The aim is to find, among 13 crystals that contain barium, one with an elastic constant C13 of 46.95 GPa to within 3.00 GPa. Each candidate was calculated in turn with MACE-MPA-0 in MACE.

From earlier calculations, the candidates have the following volumes per atom:

\begin{tabular}{lrr}
\hline
candidate & structure & volume per atom (Å³) \\
\hline
Ba4BiPO & I4mm & 35.576 \\
BaTiAl2O6 & P4/mmm & 10.653 \\
BaPbSO2 & P4/mmm & 20.470 \\
BaCaNb2O6 & P4/mmm & 13.706 \\
BaSrZrPbO6 & P4\_2/mmc & 15.585 \\
BaSrCuTeO2 & P4/mmm & 21.105 \\
Ba4TaNbAl2O12 & I4/mmm & 13.403 \\
BaSr2Ru3O9 & P4/mmm & 12.877 \\
BaSnO3 & R-3 & 16.900 \\
BaSrH4 & P4/mmm & 18.783 \\
BaMgSe2 & R-3m & 28.368 \\
BaAu4Sb2 & R-3m & 25.707 \\
BaCoPdAs2 & I-4m2 & 21.752 \\
\hline
\end{tabular}

Among earlier results for crystals that contain barium, those with a larger volume per atom mostly have a lower elastic constant C13, which guides the choice here. Starting with BaPbSO2, we obtain 14.67 GPa. Too low. A smaller volume per atom should help, so BaCaNb2O6 (13.706 Å³) comes next, giving 90.36 GPa. The last two results, taken on a straight line, point to a volume per atom near 17.585 Å³. Next is BaSnO3, closest at 16.900 Å³. It gives 45.14 GPa. This meets the target of 46.95 GPa, so it is the crystal in question.